Calculations with r2SCAN+D3(BJ) in the unnamed plane-wave code were run on 10 crystals of space group R3m, one at a time, to find one whose effective hole mass reached 1.12 mₑ within 0.04 mₑ.

The table below records the minimum direct gap of the candidates, taken from earlier calculations.

| candidate | minimum direct gap (eV) |
|---|---|
| Ga2TeSe | 0.92 |
| ZrHf2GeO8 | 2.83 |
| Zn3AlInO6 | 1.90 |
| Sc4TeSeC2 | 0.70 |
| Al2TeSe | 1.85 |
| Al2AsP | 2.59 |
| GaInTeSe | 0.96 |
| ScZn3InO6 | 1.87 |
| In2TeSe | 0.59 |
| GaInSe2 | 0.91 |

Previous results for crystals of space group R3m had shown that the effective hole mass was mostly larger where the minimum direct gap was larger. This was used to pick candidates.

1. Started with Al2TeSe, which gave 0.44 mₑ.
2. Since the value was too low, the next candidate needed a larger minimum direct gap. ZrHf2GeO8, at 2.83 eV, was run and gave 1.10 mₑ.

Its result lay within the tolerance, so this was the crystal looked for. The search ended after two runs.